Among 9 phosphorus-doped crystals that contain nitrogen, one with a maximum gap near the Fermi level of 2.728 eV, within 0.100 eV, is sought. The maximum gap near the Fermi level is obtained with HSE06 in the unnamed code, one candidate per run.

For each candidate, the distance to the site's neighbours from earlier calculations is given below.

| candidate | crystal structure | defect | mean distance to neighbours (Å) |
|---|---|---|---|
| Mg2AsN3 | Cmc2_1 | P-doped, cell of 48 atoms | 2.1493 |
| BaCuN | C2/c | P-doped, cell of 36 atoms | 2.1500 |
| ZrZnN2 | P3m1 | P-doped, cell of 36 atoms | 2.4707 |
| Zn3N2 | Ia-3 | P-doped, cell of 40 atoms | 2.3739 |
| Ba3ZnN2O | P4/mmm | P-doped, cell of 28 atoms | 2.1254 |
| MgGeN2 | Pna2_1 | P-doped, cell of 32 atoms | 2.3059 |
| AgBC4N4 | P-43m | P-doped, cell of 40 atoms | 1.5325 |
| ZnGaNO | Pca2_1 | P-doped, cell of 32 atoms | 2.2370 |
| CuBC4N4 | P-43m | P-doped, cell of 40 atoms | 1.5303 |

The candidates are phosphorus-doped crystals that contain nitrogen. For such phosphorus-doped crystals that contain nitrogen, earlier results link a larger distance to the site's neighbours with a smaller maximum gap near the Fermi level in most cases. The choice relies on this link. Starting with P-doped Mg2AsN3, the result is 3.505 eV. Above target. Next is P-doped MgGeN2, chosen for its larger distance to the site's neighbours (2.3059 Å), with the result 3.411 eV. The value exceeds the target, so the search moves to a larger distance to the site's neighbours. P-doped ZrZnN2, at 2.4707 Å, gives 2.769 eV. This crystal is the one that was looked for, and the search ends here.